Finding the strain along [001] under uniaxial stress that gives ZrO2 (P4_2/nmc) its wanted minimum optical phonon frequency

This search targets a minimum optical phonon frequency of 103.39 cm⁻¹, within 2.00 cm⁻¹, for ZrO2 (P4_2/nmc). The variable is the strain along [001] under uniaxial stress, and PBEsol calculations in VASP supply each value. Runs are available at -2.4, -1.2, 0, +1.2 and +2.4 % and at no other settings.

We begin at −1.2 % and obtain 129.84 cm⁻¹. This is too high, and a single run does not show which way to go, so a second run follows at +1.2 %. It gives 106.80 cm⁻¹. Still short of the target after a step in the right direction, the search proceeds to +2.4 % and finds 97.15 cm⁻¹. The neighbouring settings +1.2 % and +2.4 % give results on either side of 103.39 cm⁻¹, but neither falls within the tolerance. The closer of the two is +1.2 %, with 106.80 cm⁻¹. A straight line between the two results reaches the target at about +1.6 %.